This search looks through 8 crystals that contain cobalt for a formation energy of 0.53 eV/atom, within 0.03 eV/atom. I ran PBEsol calculations in VASP 6.6.1 for one candidate after another. From earlier calculations I already have the mean nearest-neighbour distance for every candidate, as shown in the following table.

| candidate | structure | mean nearest-neighbour distance (Å) |
|---|---|---|
| TiCo6W | P-6m2 | 2.4360 |
| NdCoO3 | cubic perovskite | 2.0196 |
| FeCoPd | P3m1 | 2.4829 |
| CoRu7 | Cmmm | 2.5771 |
| MnCoP4 | P2/m | 2.2358 |
| Ti2CoNiPd2Si2 | Pm | 2.4270 |
| CoPtRuSi6 | P3m1 | 2.3448 |
| Ta4Co7Ag | C2/m | 2.4550 |

I guide the choice by a trend seen in earlier results for crystals that contain cobalt: those with a larger mean nearest-neighbour distance mostly have a higher formation energy. I started with MnCoP4 and obtained −0.63 eV/atom. Since the value falls short of the target, I took FeCoPd, whose mean nearest-neighbour distance is larger at 2.4829 Å. The result was 0.10 eV/atom. The result is below the target. Next came CoRu7, with a larger mean nearest-neighbour distance of 2.5771 Å, which gave 0.53 eV/atom. This crystal is the one I was looking for.